# Screening crystals of space group R-3m by mean nearest-neighbour distance

Among 9 crystals of space group R-3m, we look for a mean nearest-neighbour distance of 2.665 Å, with a tolerance of 0.010 Å. The mean nearest-neighbour distance is calculated with EAM in LAMMPS 22 Jul 2025, one crystal after another.

Each candidate's mean atomic mass is available in advance, as listed below.

```
candidate,mean atomic mass (u)
Zr2FePd3,92.93
Fe3Pd,68.49
Al5Ni2,36.04
Co3Cu,60.09
Zr2FePt3,137.26
Fe3Ni2,56.98
Pt,195.08
Cu6Au,82.61
Ag3Au,130.15
```

Earlier results for crystals of space group R-3m show that those with a higher mean atomic mass mostly have a larger mean nearest-neighbour distance. This guides the choice of candidates.

First we calculate Al5Ni2 and obtain 2.537 Å. That falls short. A crystal with a higher mean atomic mass is next, namely Cu6Au at 82.61 u, giving 2.567 Å. We need a higher value, so we choose Ag3Au with its higher mean atomic mass of 130.15 u. It gives 2.873 Å. Linear estimation from the last two results points to a mean atomic mass of about 97.84 u. Next is Zr2FePd3, closest at 92.93 u, giving 2.747 Å. We did not find the crystal we were looking for. The results and the guiding rule narrow the mean atomic mass down to the range from 82.61 u to 92.93 u, yet no untried candidate on our list sits inside it. Of everything computed, Zr2FePd3's value of 2.747 Å came closest.